The bulk modulus is to be calculated with PET-MAD-S 1.6 in UPET, one crystal at a time, until one of 13 crystals of three elements is found with a value of 37.03 GPa, within 6.00 GPa.

The volume per atom of each candidate is known from earlier calculations and is listed in the table below.

```
candidate         volume per atom (Å³)
W3MoSi8 (Cmmm)                    13.3
GaAlAs2 (P-4m2)                   22.9
Zn2PdRu (Pmm2)                    13.9
Si3Sn4Pb9 (P3m1)                  35.6
Cu3Ag3Au2 (P4mm)                  15.3
AgBO2 (I-42d)                      9.2
Hf4WC5 (Immm)                     11.9
Y3Sc4N7 (R-3m)                    12.7
ZnHg2Te3 (Imm2)                   33.0
In3SbAs2 (P2/m)                   24.7
Cd3Hg5S8 (P3m1)                   25.9
ScGaSb2 (R-3m)                    24.9
ZrVRu (P-62m)                     16.8
```

The choice of candidates is guided by a trend seen in earlier results for crystals of three elements: where the volume per atom is larger, the bulk modulus is mostly lower.

Cu3Ag3Au2 is calculated first, and its bulk modulus is 109.82 GPa. Since the value is too high, the next crystal should have a larger volume per atom. The choice is In3SbAs2, at 24.7 Å³, and it yields 58.95 GPa. From the last two points, a straight line suggests a volume per atom of about 28.8 Å³. Among those left, Cd3Hg5S8 is closest at 25.9 Å³. Its result is 56.50 GPa. Because the last result exceeds the target, ZnHg2Te3 is taken next for its larger volume per atom of 33.0 Å³. Its result is 41.96 GPa. That is within the tolerance, so this is the crystal the search was meant to find.